### A chosen Debye temperature sought among crystals that contain antimony

Which of 11 crystals that contain antimony has a Debye temperature of 216.38 K within 5.00 K? Debye temperature is calculated one candidate at a time with PET-OMat-S in UPET 0.3.1.

Each candidate with its mean atomic mass, known beforehand:

```
candidate    structure  mean atomic mass (u)
AlIn6Sb5As2        R3m                 105.3
Al4Sb2AsP           P1                  57.2
BaHfBiSb           R3m                 161.6
CdSb2           Pna2_1                 118.6
In4SbAs2P           Cm                  95.2
GeSb         rock salt                  97.2
Pt4BiSb7            R3                 153.5
FeHgSb2          P-3m1                 125.0
Ga3In3Sb5As         Cm                 103.1
GaIn2SbAs2        Imm2                  95.2
Mg2Cu2SnSb       P-4m2                  69.4
```

The search is guided by earlier results for crystals that contain antimony: where the mean atomic mass is higher, the Debye temperature is mostly lower.

The first candidate, Al4Sb2AsP, gives 344.54 K. The value is above the target, so the next candidate has a higher mean atomic mass. This is FeHgSb2 (125.0 u), which gives 188.72 K. By a straight line through the last two results, the target lies near a mean atomic mass of 113.0 u. CdSb2, at 118.6 u, comes nearest and gives 163.57 K. Against the rule of thumb, the result for CdSb2 moved away from the target. Mean atomic mass alone does not decide it. Search continues. Since the result falls short, the next pick has a lower mean atomic mass: GaIn2SbAs2 at 95.2 u, yielding 236.61 K. A straight line through the last two results puts the target at a mean atomic mass of about 101.7 u. Nearest among those left is Ga3In3Sb5As (103.1 u), giving 214.25 K. This crystal is the one looked for, and the search ends here.